We want the pressure at which RuO4 (P-43n) has a minimum direct gap of 2.58 eV, give or take 0.01 eV. To find it we run r2SCAN+rVV10 calculations with VASP 6.6.1. We're limited here, because the only settings available for a run are 0, 0.5, 1 and 2 GPa.

We start at 2 GPa, which gives 2.47 eV.

An extreme setting was tried first, and its value is too low. The search therefore moves to the remaining side, starting with 1 GPa, which yields 2.52 eV.

Following a straight line through the last two results lands us near -0.20 GPa. Running at the closest setting, 0 GPa, we get 2.58 eV.

So we have hit the target of 2.58 eV within the tolerance, and it took three runs in total.

The following table lists each of these runs, from the first one to the last.

```
pressure (GPa),minimum direct gap (eV)
2,2.47
1,2.52
0,2.58
```